MgGeN2 (P3m1): adjusting the biaxial strain in the (0001) plane to obtain a set minimum direct gap

The question was at which biaxial strain in the (0001) plane MgGeN2 (P3m1) would have a minimum direct gap of 1.217 eV, to within 0.010 eV. Calculations with GLLB-SC in GPAW 26.7.0 were used to answer it. For the geometry, structures that had previously been relaxed with PBEsol were used. For this question, the available settings were -0.5, 0, +0.5 and +1 %, and each run used one of these values.

The first setting tried was 0 %, and the result was 1.280 eV. The value was above the target. Since one run could not show the direction, a second run was made at +1 %, which gave 1.153 eV.

From a straight line through the two most recent runs, the target lay at about +0.50 %. The next run was made at +0.5 %, the nearest available setting, and gave 1.211 eV. As this was close enough to 1.217 eV, the search was finished.